# A target bulk modulus among crystals of space group P-6m2 that contain nitrogen

The question is which of 9 crystals of space group P-6m2 that contain nitrogen has a bulk modulus of 358.61 GPa, within 7.00 GPa. We calculate the bulk modulus with SevenNet-0 in SevenNet 0.13.0, one candidate at a time.

Each candidate's formation energy is already known from earlier calculations, and the table shows them.

```
candidate  formation energy (eV/atom)
ZrHf3N4                       -1.7423
ZrVN2                         -1.2165
MgZnNF                        -1.2343
ZrTiInN                       -1.1029
Ta3W2N5                       -0.6639
Hf3MoN4                       -1.3672
TiNb3N4                       -1.1345
TaNbN2                        -1.0085
WMo3N4                        -0.3929
```

For crystals of space group P-6m2 that contain nitrogen, the formation energy and the bulk modulus have mostly risen together in earlier results: a higher formation energy, a higher bulk modulus. That tells us where to look next.

We start with TiNb3N4, and its bulk modulus comes out at 317.86 GPa.

The value is below the target, so we move to TaNbN2, with its higher formation energy of -1.0085 eV/atom. It gives 327.21 GPa.

The linear estimate says a formation energy of about -0.5854 eV/atom. The best match left is Ta3W2N5, with -0.6639 eV/atom, and it comes out at 327.31 GPa.

The result is below the target, so we pick a crystal with a higher formation energy, namely WMo3N4 at -0.3929 eV/atom, and get 363.17 GPa.

This result falls within the tolerance, which makes this crystal the one being looked for.